The longitudinal speed of sound of TaNbP2 (Cm) is to be brought to 5.42 km/s, within 0.05 km/s, by choosing the share of P replaced by As. PET-OMat-S calculations in UPET 0.3.1 are used. The possible settings are 0, 16.7, 50, 83.3 and 100 %. Values between them were not calculated.

A first calculation at 50 % yields 5.80 km/s.

The result is too high. A second run at 0 % shows the direction. It gives 6.31 km/s.

A straight line through the last two runs reaches the target at about 87 %. The nearest available setting is 83.3 %. It gives 5.53 km/s.

A linear estimate from the last two runs puts the target near 95 %. The closest setting is 100 %, which gives 5.39 km/s.

The value is within the tolerance of the target, so the search stopped.